Using r2SCAN+rVV10 in the unnamed plane-wave code, we look for a crystal with a minimum direct gap of 3.1 eV, within 0.1 eV, among 10 crystals that contain lutetium. The candidates are calculated one by one.

For each candidate, the mean nearest-neighbour distance is known from earlier calculations, as shown in the table.

```json
[
  {"candidate": "La3LuO6", "structure": "Cm", "mean nearest-neighbour distance (Å)": 2.302},
  {"candidate": "LuTaO4", "structure": "Pc", "mean nearest-neighbour distance (Å)": 1.951},
  {"candidate": "Lu2Si2O7", "structure": "C2/m", "mean nearest-neighbour distance (Å)": 1.729},
  {"candidate": "LuPbAsI2", "structure": "P-6m2", "mean nearest-neighbour distance (Å)": 3.024},
  {"candidate": "Lu2Ge2O5", "structure": "P-3m1", "mean nearest-neighbour distance (Å)": 2.257},
  {"candidate": "LuVO4", "structure": "I4_1/amd", "mean nearest-neighbour distance (Å)": 1.792},
  {"candidate": "Ba3Lu2O6", "structure": "I4/mmm", "mean nearest-neighbour distance (Å)": 2.256},
  {"candidate": "LuAuO2", "structure": "P6_3/mmc", "mean nearest-neighbour distance (Å)": 2.074},
  {"candidate": "Lu2Zr2O7", "structure": "Fd-3m", "mean nearest-neighbour distance (Å)": 2.120},
  {"candidate": "Lu4ScAl2GaO12", "structure": "R3", "mean nearest-neighbour distance (Å)": 1.994}
]
```

For crystals that contain lutetium, a larger mean nearest-neighbour distance mostly goes with a smaller minimum direct gap, according to earlier results. This helps us decide which candidate to try. Our first run is for Lu2Si2O7, which gives 5.2 eV. The result is above the target. We therefore pick a crystal with a larger mean nearest-neighbour distance, La3LuO6 (2.302 Å), and get 4.3 eV. We need a lower result, which points to a larger mean nearest-neighbour distance. LuPbAsI2, with 3.024 Å, gives 1.2 eV. The search ends here without a hit. The rule that guided it, combined with what we computed, points to a mean nearest-neighbour distance somewhere from 2.302 Å to 3.024 Å. There is no untried candidate in that interval, so we stop. For the record, the closest result was the one for La3LuO6, at 4.3 eV.